I had 10 crystals of space group Amm2 and wanted one with a volume per atom of 26.96 Å³, give or take 0.60 Å³. Using MACE-MPA-0 in MACE, I calculated the volume per atom for one candidate after another. The table gives the mean atomic mass of each candidate, which I knew beforehand:

```
candidate     mean atomic mass (u)
Nb8C3N5                         53
K3TaNbSbO9                      44
GeSn4C3                         73
Zr2TlSbO6                       60
ZrSnPb2O6                       72
GaIn3P4                         67
Cd4SeS3                         78
Ca4SbPO                         47
LiNi3Cu3Ge                      56
AlGaIn2Sb3As                    96
```

To pick the next candidate, I leaned on a pattern seen in earlier results for crystals of space group Amm2: where the mean atomic mass is higher, the volume per atom is mostly larger as well.

1. I began with LiNi3Cu3Ge and got 11.70 Å³.
2. That is too low, so next comes a crystal with a higher mean atomic mass: AlGaIn2Sb3As, with 96 u. It gives 31.44 Å³.
3. The result is above the target, so I picked GeSn4C3, whose mean atomic mass is lower at 73 u. It gives 19.11 Å³.
4. Falling short of the target, I turned to a crystal with a higher mean atomic mass, Cd4SeS3 at 78 u. It gives 27.23 Å³.

So this is the crystal the search was meant to find.